There are 12 crystals that contain copper to choose from, and the aim is a density of 6.759 g/cm³, within 0.300 g/cm³. Each candidate's density is computed separately at the vdW-DF-cx level in SIESTA.

The candidates, together with their mean atomic mass, already known, are set out below.

```json
[
  {"candidate": "Ni2CuSn (Pmm2)", "mean atomic mass (u)": 74.9},
  {"candidate": "AlNiCu2 (R-3m)", "mean atomic mass (u)": 53.2},
  {"candidate": "ScCuSe2 (R-3m)", "mean atomic mass (u)": 66.6},
  {"candidate": "ZnCuAgSnS4 (I-4)", "mean atomic mass (u)": 60.5},
  {"candidate": "NiCu6Pt (P4/mmm)", "mean atomic mass (u)": 79.4},
  {"candidate": "CuAuICl (Pmm2)", "mean atomic mass (u)": 105.7},
  {"candidate": "Cu3Au (Cu3Au type)", "mean atomic mass (u)": 96.9},
  {"candidate": "RbTiCuN2 (P-4m2)", "mean atomic mass (u)": 45.0},
  {"candidate": "GaCuSe2 (R-3m)", "mean atomic mass (u)": 72.8},
  {"candidate": "Al2CuAgO4 (P-6m2)", "mean atomic mass (u)": 36.2},
  {"candidate": "TiCu (P4/nmm)", "mean atomic mass (u)": 55.7},
  {"candidate": "Cu2Rh (P-3m1)", "mean atomic mass (u)": 76.7}
]
```

For crystals that contain copper, previous results indicate that the density tends to be higher when the mean atomic mass is higher. This tendency informs which candidate is tried. First in line is Cu2Rh, with a calculated density of 10.284 g/cm³. This is too high, so a crystal with a lower mean atomic mass is taken next: TiCu, whose mean atomic mass is 55.7 u. It gives 6.661 g/cm³. This crystal therefore meets the requirement, and the search is complete.